Which of 15 crystals with the wurtzite structure has a minimum direct gap of 5.4 eV, within 0.2 eV? We calculate minimum direct gap for one candidate at a time, at the HSE06@PBE level with GPAW. Prior to these calculations, the geometries were relaxed using PBEsol.

For every candidate, mean atomic mass is known in advance:

```
candidate  mean atomic mass (u)
ZnSe                      72.18
MgS                       28.18
ZnO                       40.69
SiSn                      73.40
BN                        12.41
AgBr                      93.89
SiC                       20.05
GaN                       41.87
LiCl                      21.20
MgSe                      51.64
GaP                       50.35
CdS                       72.23
MgTe                      75.95
AlSb                      74.37
LiI                       66.92
```

For crystals with the wurtzite structure, earlier results show that a higher mean atomic mass mostly goes with a smaller minimum direct gap. This trend guides the choice of the next candidate. Starting with AgBr yields 2.3 eV. A lower mean atomic mass is needed, and LiI (66.92 u) is calculated next, returning 5.4 eV. With this, the crystal sought is found after two runs.